# Screening crystals of three elements by Debye temperature

The goal is a Debye temperature of 95 K, within 20 K. The candidates are 12 crystals of three elements. We calculate them one after the other with PET-OMAD-S, using UPET 0.3.1.

For each candidate, the mean nearest-neighbour distance is known from earlier work. Here are the values.

```json
[
  {"candidate": "AlBN2 (P-4m2)", "mean nearest-neighbour distance (Å)": 1.6928},
  {"candidate": "Be5SeS4 (I-4m2)", "mean nearest-neighbour distance (Å)": 2.1127},
  {"candidate": "InCuTe2 (C2/m)", "mean nearest-neighbour distance (Å)": 2.8180},
  {"candidate": "Cs4I3Br (Im-3m)", "mean nearest-neighbour distance (Å)": 3.8495},
  {"candidate": "Ca4Te3Se (Pm-3m)", "mean nearest-neighbour distance (Å)": 3.0977},
  {"candidate": "Be4CdS5 (R3m)", "mean nearest-neighbour distance (Å)": 2.1235},
  {"candidate": "Al2CdSe4 (I-4)", "mean nearest-neighbour distance (Å)": 2.4388},
  {"candidate": "CsRbI2 (P4/mmm)", "mean nearest-neighbour distance (Å)": 3.7388},
  {"candidate": "TiNb2Si6 (C222)", "mean nearest-neighbour distance (Å)": 2.5483},
  {"candidate": "Sr4TeSe3 (Pm-3m)", "mean nearest-neighbour distance (Å)": 3.1557},
  {"candidate": "Ta5VC6 (P-3m1)", "mean nearest-neighbour distance (Å)": 2.1859},
  {"candidate": "Zr3HfN4 (P-6m2)", "mean nearest-neighbour distance (Å)": 2.2591}
]
```

This rule holds for crystals of three elements in earlier results: if the mean nearest-neighbour distance is larger, the Debye temperature is mostly lower. It guides the search.

1. For Ta5VC6, the first candidate, the Debye temperature is 527 K.
2. This is too high. So we pick a crystal with a larger mean nearest-neighbour distance: Sr4TeSe3, with 3.1557 Å. It gives 246 K.
3. The linear estimate for the mean nearest-neighbour distance is about 3.6768 Å. No crystal left matches it exactly. CsRbI2 comes closest with 3.7388 Å and gives 96 K.

This is the crystal we were looking for.